**Selection by in-plane Young's modulus within single layers**

The task is to identify, among 10 single layers, one with an in-plane Young's modulus of 129.61 N/m within 3.00 N/m. Calculations with PET-OMat-S in UPET 0.3.1 are carried out for one candidate at a time. The candidates and their mean nearest-neighbour distances, as known from earlier calculations, are summarised below.

```
candidate	mean nearest-neighbour distance (Å)
ZnCl2	2.491
SnC	2.070
AlTe	2.632
GaCl3	2.400
TiCl2	2.487
VPtSe4	2.529
GaInS3	2.380
ZrSnTe4	2.926
BP	1.853
ZnS	2.248
```

Earlier results for single layers show that those with a larger mean nearest-neighbour distance mostly have a lower in-plane Young's modulus, and this guides the choice of candidates.

The first candidate is ZnCl2, whose in-plane Young's modulus comes out as 29.56 N/m.

Since the value falls short of the target, the next candidate was chosen with a smaller mean nearest-neighbour distance. This is BP, at 1.853 Å, and the result was 128.42 N/m.

This identifies the crystal sought, and no further candidates need to be examined.